I looked for a crystal among 12 crystals that contain lanthanum whose electronic permittivity is 6.5 to within 0.1, computing one at a time with PBEsol in the unnamed code. Here are the candidates with their band gap, taken from earlier calculations:

```
candidate,band gap (eV)
Ca2LaTaO6 (C2/m),3.413
Cs2LiLaF6 (Fm-3m),6.784
LaYAl2O6 (R32),4.505
CaLa2SiO6 (R-3),4.220
La2C2SO (Cm),1.963
La4C4S3O (Cm),1.847
LaTeF (P6_3mc),1.455
La2MgHfO6 (R3),4.346
Ba2LaTaO6 (C2/m),3.595
LaY2Cu3O6 (C2/m),2.498
La2MgHfO6 (R-3),4.296
KLaHf2O6 (Amm2),3.513
```

Earlier results for crystals that contain lanthanum show that a larger band gap mostly goes with a lower electronic permittivity, which guides the choice here. First up: LaY2Cu3O6, giving 5.0. Too low. A smaller band gap should help, so the next candidate is LaTeF, with a band gap of 1.455 eV. It gives 6.5. It matches 6.5, which ends the search after two runs.